### Which pressure gives Ni5Ge3 (C2/c) the change in volume per atom we want

At what pressure does Ni5Ge3 (C2/c) reach a change in volume per atom of -7.7 %, to within 0.4 %? I run PBEsol calculations in VASP 6.6.1 to answer that. The available runs cover 5, 10, 15 and 20 GPa, with nothing in between.

The first run, at 10 GPa, gives -4.7 %. The value lies above the target. To find the direction, I add a run at 20 GPa, which gives -8.5 %.

The target lies between the results at 10 GPa and 20 GPa, so I try 15 GPa, which lies between them. It gives -6.7 %. Although -7.7 % falls between the results for the neighbouring settings 15 GPa and 20 GPa, neither of them comes within the tolerance, so the search ends without a match. Of the two, 20 GPa comes closest with -8.5 %, and interpolating linearly between them puts the target near 17.8 GPa.